Which of 10 crystals of space group P3m1 that contain sulfur has a Debye temperature of 184.77 K, to within 5.00 K? To find out, the Debye temperature is calculated for one candidate at a time with PBEsol in GPAW. Here are the candidates alongside their mean nearest-neighbour distance, as found in earlier calculations.

```
candidate	mean nearest-neighbour distance (Å)
ZnBeS2	2.16
AgGaS2	2.43
Zn3CdSeS3	2.35
CdZnS2	2.37
ZnCd2SeS2	2.46
ZnCdHgS3	2.42
Zn2TeS	2.40
Hg2TeS	2.62
Cd6TeSe3S2	2.59
Cd2TeS	2.59
```

Previous results for crystals of space group P3m1 that contain sulfur suggest a useful rule: where the mean nearest-neighbour distance is larger, the Debye temperature is mostly lower. The search makes use of this.

First up is Zn2TeS: its Debye temperature comes out at 266.79 K. To bring the value down, the next choice has a larger mean nearest-neighbour distance: Cd6TeSe3S2, at 2.59 Å, giving 184.31 K. This crystal is the one the search set out to find.